# Formation energy target across crystals that contain barium

This search looks for a crystal among 10 crystals that contain barium whose formation energy comes to -3.12 eV/atom, to within 0.10 eV/atom. Each is calculated in turn with PBEsol in the unnamed plane-wave code.

Mean nearest-neighbour distance of the candidates, from earlier calculations:

| candidate | mean nearest-neighbour distance (Å) |
|---|---|
| BaCuGe3 (I4mm) | 2.673 |
| Ba2CoCu2Se2O2 (I4/mmm) | 2.350 |
| Ba2ScAl3O8 (P3) | 1.919 |
| Ba2VMnO6 (P4/mmm) | 2.087 |
| Ba3MgO (Pm-3m) | 2.976 |
| BaSrCuO3 (Pmmn) | 2.142 |
| BaMo3Te3 (P6_3/m) | 2.840 |
| BaMn2Si2 (I4/mmm) | 2.568 |
| Ba2NbBiO6 (Amm2) | 2.137 |
| Ba2YTaO6 (C2/m) | 2.162 |

Guide for the selection: in earlier results for crystals that contain barium, mean nearest-neighbour distances and formation energies mostly rise together.

Starting point BaCuGe3, result -0.42 eV/atom. This is too high, so a crystal with a smaller mean nearest-neighbour distance comes next: Ba2ScAl3O8, whose mean nearest-neighbour distance is 1.919 Å. It gives -3.10 eV/atom. This crystal meets the target within tolerance. The search stops here.